# Searching crystals that contain lutetium for a target minimum direct gap

The aim is to find, among 13 crystals that contain lutetium, a crystal whose minimum direct gap is 5.15 eV within 0.30 eV. Each candidate is calculated in turn with PBE0@PBE in GPAW. The calculations start from structures already relaxed with PBEsol. The known mean atomic masses of the candidates are listed below.

```json
[
  {"candidate": "LuTlS2 (R-3m)", "mean atomic mass (u)": 110.87},
  {"candidate": "Lu2AsN (P3m1)", "mean atomic mass (u)": 109.72},
  {"candidate": "LuYO3 (P6_3/mmc)", "mean atomic mass (u)": 62.37},
  {"candidate": "KLuF4 (R-3m)", "mean atomic mass (u)": 48.34},
  {"candidate": "K2LuAgI6 (Fm-3m)", "mean atomic mass (u)": 112.24},
  {"candidate": "LuTlTe2 (R-3m)", "mean atomic mass (u)": 158.64},
  {"candidate": "Lu2SO2 (P-3m1)", "mean atomic mass (u)": 82.80},
  {"candidate": "LuF3 (P-3m1)", "mean atomic mass (u)": 57.99},
  {"candidate": "RbLuF4 (R-3m)", "mean atomic mass (u)": 56.07},
  {"candidate": "Cs2LuAgI6 (Fm-3m)", "mean atomic mass (u)": 131.01},
  {"candidate": "LuAlN2 (P4/mmm)", "mean atomic mass (u)": 57.49},
  {"candidate": "LuTaO4 (Pmn2_1)", "mean atomic mass (u)": 69.99},
  {"candidate": "CsLuS2 (R-3m)", "mean atomic mass (u)": 93.00}
]
```

For crystals that contain lutetium, earlier results show that the minimum direct gap is mostly smaller when the mean atomic mass is higher, so the next candidate is chosen with that in mind.

Calculated first, LuTlS2 gives a minimum direct gap of 3.86 eV. The result is too low. Next is CsLuS2, whose mean atomic mass is lower at 93.00 u, and it gives 4.47 eV. The last two results, joined by a straight line, suggest a mean atomic mass of about 73.08 u. Among the remaining crystals, LuTaO4 at 69.99 u is closest. It gives 7.20 eV. A straight line through the last two results puts the target at a mean atomic mass of about 87.27 u. Of those left, Lu2SO2 comes nearest (82.80 u), and it gives 5.01 eV. Its result matches the target of 5.15 eV within the tolerance, and the search stops after four runs.